To find out at which strain along [001] under uniaxial stress the mean nearest-neighbour distance of Al3Co2Ag2 (Cm) equals 2.4831 Å to within 0.0009 Å, a series of PBE calculations was run in VASP 6.6.1. Only the settings -2, -1, 0, +1 and +2 % were available for the runs.

A first run was made at 0 % and gave 2.4856 Å. Physics gives a clear hint here: stretching a crystal usually moves its atoms apart. With the value too high, the next setting to try was -2 %, and it produced 2.4764 Å. The last two runs give a straight line that meets the target at roughly -0.5 %, and the run at the closest available setting, -1 %, gives 2.4813 Å. Neither -1 % nor 0 % meets the tolerance, although the target of 2.4831 Å lies between their results and the two settings are neighbours. The closest result is 2.4813 Å, from -1 %. Drawing a straight line between both results gives about -0.6 % for the target.